ZrB2 (P6/mmm): adjusting the pressure to set the lattice parameter c

The task is to find the pressure that gives ZrB2 (P6/mmm) a lattice parameter c of 3.460 Å within 0.003 Å. Each run is a PET-OMAD-S calculation in UPET 0.3.1. The set of possible settings is fixed: 0, 2.5, 5, 7.5 and 10 GPa.

At 0 GPa, the first calculation gives 3.505 Å.
So far the value is too high. The next setting follows from the fact that pressure usually shortens the lattice parameters, which points to 2.5 GPa. Its result is 3.490 Å.
A straight line through the last two runs reaches the target at about 7.5 GPa. The nearest available setting is 7.5 GPa, which gives 3.461 Å.
The value is acceptably close to 3.460 Å, so no further runs are needed.